At which biaxial strain in the (001) plane does the mean nearest-neighbour distance of Ni2PdPt (C2/m) reach 2.554 Å, within 0.003 Å? I answered this with EAM calculations in LAMMPS 22 Jul 2025. Runs are possible at -3, -2, -1 and 0 % and at no other settings.

At 0 % the result is 2.596 Å.
The result so far is too high. Since stretching a crystal usually moves its atoms apart, I moved to −2 %, which gives 2.553 Å.
That is close enough to 2.554 Å, so I ended the search here.